The aim is to find the biaxial strain in the (0001) plane at which VMoN2 (P-6m2) has a mean nearest-neighbour distance of 2.0841 Å, within 0.0006 Å. Method: PBEsol in SIESTA. Calculations can be done at -1.5, -1, -0.5 and 0 % and at no other setting.

The first run, at 0 %, gives 2.0921 Å.

So far the result is too high. Because stretching a crystal usually moves its atoms apart, the search moves to -1 %, which gives 2.0844 Å. This meets the target of 2.0841 Å within the tolerance, and the search ends after two runs.